# A step-by-step search among crystals that contain scandium for a target Debye temperature

In this example we search among 12 crystals that contain scandium. The goal is a Debye temperature of 303 K, within 20 K. We run PBE calculations in GPAW 26.7.0, one candidate after another. We already know the mean atomic mass of each candidate. They are shown in the table below.

| candidate | structure | mean atomic mass (u) |
|---|---|---|
| Sc3GaSi | Pm-3m | 46.54 |
| YSc2N3 | P-3m1 | 36.81 |
| LiScCoH5 | P4/nmm | 14.48 |
| Sc3InC | Pm-3m | 52.34 |
| NaScTeS | R3m | 56.90 |
| Sc3SnC | Pm-3m | 53.12 |
| ScGaF6 | R-3 | 28.58 |
| Sc3SnB | Pm-3m | 52.88 |
| ScGaInN3 | P3m1 | 45.25 |
| Sc2InN3 | I4/mmm | 41.13 |
| ScGa3 | Cu3Au type | 63.53 |
| YScN2 | P4/mmm | 40.47 |

The mean atomic mass is a good guide here. For crystals that contain scandium, earlier results show that a higher mean atomic mass mostly means a lower Debye temperature. We choose candidates with this in mind. The first candidate is YScN2. Its Debye temperature comes out as 713 K. The value lies above the target. The next candidate should have a higher mean atomic mass. ScGa3 has 63.53 u, and it gives 316 K. Here we have found the crystal we were looking for. No more candidates need checking.